Finding a crystal with a chosen effective hole mass among crystals that contain cadmium

Which of 10 crystals that contain cadmium has an effective hole mass of 0.51 mₑ, within 0.05 mₑ? To find out, we calculate the effective hole mass of one candidate after another with PBE in Quantum ESPRESSO 7.5. The following table lists the band gap of each candidate, taken from earlier calculations.

```json
[
  {"candidate": "Zn5CdO6", "structure": "Cm", "band gap (eV)": 0.5},
  {"candidate": "CdPbSe2", "structure": "P3m1", "band gap (eV)": 1.0},
  {"candidate": "MgZn2CdO4", "structure": "Amm2", "band gap (eV)": 0.8},
  {"candidate": "LiCdPO4", "structure": "I-4", "band gap (eV)": 3.2},
  {"candidate": "MgHf2CdO6", "structure": "R3", "band gap (eV)": 3.5},
  {"candidate": "MgCd3S4", "structure": "P-4m2", "band gap (eV)": 1.4},
  {"candidate": "Mg3Cd5SeS7", "structure": "R3m", "band gap (eV)": 1.3},
  {"candidate": "BeCd2HgSe4", "structure": "Pm", "band gap (eV)": 0.4},
  {"candidate": "TiTl2CdTe4", "structure": "I-42m", "band gap (eV)": 1.0},
  {"candidate": "Be3Cd3Se5S", "structure": "P3m1", "band gap (eV)": 0.9}
]
```

In earlier results for crystals that contain cadmium, crystals with a larger band gap were mostly found to have a larger effective hole mass. This is taken into account when selecting the next candidate. For Zn5CdO6, the first crystal calculated, the result is 0.32 mₑ. The result lies below the target. We therefore move to a larger band gap and calculate MgZn2CdO4 (0.8 eV), which yields 0.54 mₑ. This crystal is the one sought, and the search ends with two runs in total.